The volume per atom of crystals of two elements: a targeted search

This page records a search among 15 crystals of two elements for a volume per atom of 12.65 Å³ (tolerance 0.50 Å³). Each candidate was calculated individually with PBE as implemented in VASP. For every candidate, the mean atomic mass is known beforehand and given below.

```
candidate           mean atomic mass (u)
Nb3C2 (P6/mmm)                        61
Ho2O (P-6m2)                         115
SiB (Pmmn)                            19
P3N (Cu3Au type)                      27
Al2Cu (P6_3/mmc)                      39
B2Se (P6_3mc)                         34
Si2Sn3 (P-6m2)                        82
Be2H3 (Fd-3m)                          4
LiSn2 (P2/c)                          81
HfMo3 (Cu3Au type)                   117
Tl3Ru (Cu3Au type)                   179
Zr4Si3 (I-43m)                        64
MgH2 (Cmmm)                            9
Na2B5 (P-1)                           14
SiSn5 (P-6m2)                        104
```

For crystals of two elements, earlier results indicate that the volume per atom is mostly larger where the mean atomic mass is higher. The choice of candidates follows this tendency.

The value obtained for LiSn2, the starting candidate, is 24.66 Å³.

To lower the result, a candidate with a lower mean atomic mass is needed. Be2H3, at 4 u, gives 5.63 Å³.

The last two results define a straight line. It reaches the target at a mean atomic mass of about 32 u. Among those left, B2Se is closest, at 34 u, and gives 14.63 Å³.

Linear estimate from the last two points: target at a mean atomic mass of about 27 u. Closest remaining candidate: P3N, at 27 u. Result: 12.59 Å³.

Since the value is within the tolerance, this crystal is identified as the one sought, and no further candidates need to be examined.